For MgSe (rock salt), the goal is a shear modulus of 39.0 GPa within 0.6 GPa, and the share of Mg replaced by Ca that gives it is sought through PBEsol calculations in VASP. Runs are possible at 0, 25, 50, 75 and 100 % only, so the answer has to be one of these settings.

A first run is made at 0 % and gives 44.6 GPa. A value above the target came from the very first run, which used an extreme setting. Only the settings on the opposite side are left, and 50 % is tried next, giving 37.2 GPa. The runs at 0 % and 50 % lie on either side of the target, so 25 % is chosen next. The result is 40.1 GPa. Since the target of 39.0 GPa falls between the results for 25 % and 50 %, and no setting lies between these two, no run can meet the tolerance. Setting 25 % gives the closest value, 40.1 GPa. Interpolating linearly, the target would be reached at about 34 %.